# Crystals of space group I4_1/amd: search for a prescribed density

Among 9 crystals of space group I4_1/amd, which one has a density of 2.31 g/cm³, to within 0.20 g/cm³? Candidates are calculated one after the other with LDA in SIESTA 5.4.2.

The following table lists the candidates and their known mean atomic mass.

```
candidate  mean atomic mass (u)
HfSiO4                     45.1
Ge2Sn                      88.0
HfO2                       70.2
SiSn2                      88.5
AgSn                      113.3
Ge                         72.6
CaSi2                      32.1
NiO2                       30.2
Al                         27.0
```

The selection of candidates is guided by earlier results for crystals of space group I4_1/amd, in which a higher mean atomic mass mostly goes with a higher density. Ge2Sn is taken as the first candidate. The calculated density is 5.52 g/cm³. Since the result exceeds the target, the next candidate should have a lower mean atomic mass. CaSi2, at 32.1 u, is selected and yields 2.74 g/cm³. The value lies above the target. The search therefore moves to Al, whose mean atomic mass of 27.0 u is lower, and obtains 2.43 g/cm³. The value agrees with the target of 2.31 g/cm³ within the tolerance, so this crystal is the one being looked for.